## Finding a target density among crystals that contain palladium

The task here is to find, among 12 crystals that contain palladium, a crystal whose density is 15.316 g/cm³ within 0.200 g/cm³. Each candidate is calculated in turn with EAM in LAMMPS 22 Jul 2025. Before the search begins, the mean atomic mass is known for all candidates. The values are listed below.

| candidate | mean atomic mass (u) |
|---|---|
| FeCo4Pd (Cm) | 66 |
| Ni3Pd (Pmmm) | 71 |
| Fe2Ni2PdPt3 (Pmmm) | 115 |
| FeCo2Pd4 (R-3m) | 86 |
| Fe4CoPd5 (P4/mmm) | 81 |
| Fe2CoNi4Pd (C2/m) | 64 |
| Fe3NiPdPt (Amm2) | 88 |
| Fe2Co3Pd3 (P-4m2) | 76 |
| AuPd2Pt12 (C2/m) | 183 |
| AuPd3 (Pmm2) | 129 |
| Ni2PdPt2 (Imm2) | 123 |
| Co2Ni2PdPt3 (P4mm) | 116 |

Among crystals that contain palladium, a higher mean atomic mass mostly goes with a higher density, as earlier results show. This tells us which candidates to try first.

Starting with Co2Ni2PdPt3, we obtain a density of 15.005 g/cm³. Since the value is too low, we choose Ni2PdPt2, which has a higher mean atomic mass of 123 u. The calculation yields 15.328 g/cm³. With this value inside the tolerance, the search is complete after two runs, and this crystal is the one sought.